We searched 8 selenium-doped crystals that contain fluorine for one with a gap between filled and empty levels of 0.15 eV, within 0.01 eV. Each candidate was calculated in turn with PBEsol in Quantum ESPRESSO.

The table below lists the change in volume per atom of each candidate from earlier calculations.

| candidate | crystal structure | defect | change in volume (%) |
|---|---|---|---|
| BaBrF | P4/nmm | Se-doped, cell of 24 atoms | 0.360 |
| Cs2IF | P4/mbm | Se-doped, cell of 32 atoms | −1.113 |
| SrHF | I-4m2 | Se-doped, +0.75% biaxial strain in the (001) plane, cell of 24 atoms | 5.161 |
| Sr2AsF | P4/mmm | Se-doped, −3% biaxial strain in the (001) plane, cell of 32 atoms | −0.155 |
| PbClF | P4/nmm | Se-doped, cell of 24 atoms | 0.734 |
| Ba2HF3 | R3m | Se-doped, cell of 24 atoms | 6.768 |
| CaF2 | fluorite | Se-doped, cell of 24 atoms | 9.181 |
| Cs4IClF2 | P4/m | Se-doped, cell of 32 atoms | 1.754 |

We guided the choice by a trend seen in earlier results for selenium-doped crystals that contain fluorine. Those with a larger change in volume per atom mostly show a smaller gap between filled and empty levels.

The first candidate is Se-doped Cs2IF. Its gap between filled and empty levels is 0.64 eV.

The value is too high. The next candidate, Se-doped Ba2HF3, has a larger change in volume per atom of 6.768 % and gives 0.00 eV.

A linear estimate places the target near a change in volume per atom of 4.921 %. The closest remaining candidate is Se-doped SrHF, with 5.161 %, which gives 0.00 eV.

The result falls short of the target. Se-doped PbClF, with its smaller change in volume per atom of 0.734 %, gives 0.15 eV.

It is therefore the crystal we were looking for. The search took four runs.